## Setting the minimum direct gap of InAlN2 (P-6m2) by varying the pressure

The question is which pressure gives InAlN2 (P-6m2) a minimum direct gap of 1.48 eV, with a tolerance of 0.02 eV. PBE+rVV10L calculations in VASP settle it. The calculations start from structures already relaxed with r2SCAN. Runs are restricted to 0, 4, 8 and 16 GPa, and the search is confined to these settings.

First, 0 GPa: the run gives 1.29 eV. The first run used the setting at one end of the range, and its result was too low. Only settings on one side remain, so the next run used 8 GPa, which gave 1.60 eV. A linear estimate puts the target at roughly 4.9 GPa, so the next run is at 4 GPa, the closest setting. It gives 1.47 eV. This is within the tolerance. The search is complete after three runs.